For ZnGeN2 (Pna2_1), the question is which biaxial strain in the (001) plane gives an in-plane stress of 4.944 GPa, to within 1.000 GPa. It is answered with PET-OMat-S calculations in UPET. Calculations are restricted to -3, -1.5, +1.5 and +3 %, with no values in between.

First run: −5.882 GPa at −1.5 %.
+1.5 % is chosen next because the value is too low and more stretching needs more tensile stress. It gives 5.165 GPa.
That is close enough to 4.944 GPa, and the search finishes here.